## Matching a target mean nearest-neighbour distance among crystals with the cubic perovskite structure

Among 9 crystals with the cubic perovskite structure, we look for one with a mean nearest-neighbour distance of 2.406 Å, within 0.030 Å, calculating each candidate separately with MACE-MPA-0 in MACE 0.3.16.

The candidates and their known values of the mean atomic mass are given below.

```
candidate	mean atomic mass (u)
RbHgBr3	105.2
NaNbO3	32.8
CsTlCl3	88.7
CeGaO3	51.6
BaBiO3	78.9
ScBiO3	60.4
ZrGeO3	42.4
BaTaO3	73.3
MgSnO3	38.2
```

Within crystals with the cubic perovskite structure, those with a higher mean atomic mass have mostly shown a larger mean nearest-neighbour distance in earlier results, and this guides the search.

The search begins with MgSnO3. Its mean nearest-neighbour distance is 2.178 Å. This is too low, so a crystal with a higher mean atomic mass is tried next: CeGaO3, whose mean atomic mass is 51.6 u. It gives 2.108 Å. The result for CeGaO3 moved away from the target, against the rule of thumb, so the mean atomic mass does not account for everything. The search goes on. Since the value is too low, we turn to BaBiO3, with a higher mean atomic mass of 78.9 u. The result is 2.395 Å. The result is close enough to 2.406 Å, so this crystal is the one the search was looking for.